The target is a Fermi velocity of 4.635 ×10⁵ m/s for AlIr (CsCl type), within 0.030 ×10⁵ m/s, and the setting to find is the pressure. The runs used vdW-DF-cx in SIESTA 5.4.2. Settings other than 0, 4, 8, 12 and 16 GPa cannot be run.

At 0 GPa, the first run gives 4.012 ×10⁵ m/s. With the first run at the limit of the range giving a value that was too low, every remaining setting lies on one side of it. Next in line was 8 GPa, which gave 4.331 ×10⁵ m/s.

From a straight line through the last two points, the target falls at about 15.6 GPa. At 16 GPa, the nearest setting, the result is 4.642 ×10⁵ m/s. This lies within the tolerance of the target, which ends the search.